# Searching crystals of space group Imm2 that contain sulfur for a given maximum zone-centre phonon frequency without LO shift

The question is which of 10 crystals of space group Imm2 that contain sulfur has a maximum zone-centre phonon frequency without LO shift of 286.56 cm⁻¹, within 5.00 cm⁻¹. The maximum zone-centre phonon frequency without LO shift is calculated with PET-OMat-S in UPET, for one candidate at a time. The mean atomic mass is already known for all candidates. It is given in the table below.

```
candidate   mean atomic mass (u)
SnPb2TeS2                  120.8
BeCd2Se2S                   70.6
Nb2GeS                      72.6
Na2Bi2SeS3                  79.9
Mg4CdSe4S                   55.8
MgCdHg3S5                   89.9
ZnHg2SeS2                  101.6
Zn3Pb2SeS4                  81.8
Zn3TeSeS                    72.5
Mg5TeSe3S                   51.8
```

For crystals of space group Imm2 that contain sulfur, a higher mean atomic mass mostly goes with a lower maximum zone-centre phonon frequency without LO shift. The search uses this as a guide.

The first candidate is Nb2GeS. Its maximum zone-centre phonon frequency without LO shift comes out as 340.51 cm⁻¹. The value is too high. So the search moves to a higher mean atomic mass. The next candidate is Zn3Pb2SeS4 (81.8 u), which gives 289.27 cm⁻¹. This is the crystal that was looked for. The search ends here.